We look for the share of Ta replaced by Bi that brings the lattice parameter b of Ta3CN2 (Amm2) to 9.341 Å (tolerance 0.010 Å), calculating with PBEsol in CP2K 2026.2. Only the settings 0, 5.56, 8.33 and 16.67 % are available for runs.

The search begins at 16.67 %, with a result of 9.398 Å. 5.56 % is tried next and gives 9.252 Å. It was the only direction left, because the first run used an extreme setting and its value was too high. A linear estimate from the last two points puts the target near 12.3 %. We run at 8.33 %, the closest setting, and get 9.335 Å. This matches the target of 9.341 Å within tolerance. The search stops after three runs.